Worked example: finding the pressure at which Lu2Si2O7 (C2/m) reaches a chosen lattice parameter a

Let us find the pressure at which Lu2Si2O7 (C2/m) reaches a lattice parameter a of 6.77 Å, to within 0.01 Å. We try settings one at a time, calculating each with VASP 6.6.1 at the r2SCAN-L level. Only the settings 0, 4, 8, 12 and 16 GPa are open to us, so we work with these.

At 16 GPa, the first calculation gives 6.69 Å. The current value is too low, and pressure usually shortens the lattice parameters. Both together point to 8 GPa as the next setting. Running it gives 6.71 Å. The last step went the right way but not far enough, so we go further to 4 GPa. This gives 6.74 Å. Drawing a straight line through the last two points, we expect the target near 0.0 GPa. We run the closest setting, 0 GPa, and get 6.77 Å. That is within the tolerance of the target, so no further runs are needed.

To keep track of the steps, the following table gives each run in turn, starting with the first.

\begin{tabular}{lr}
\hline
pressure (GPa) & a (Å) \\
\hline
16 & 6.69 \\
8 & 6.71 \\
4 & 6.74 \\
0 & 6.77 \\
\hline
\end{tabular}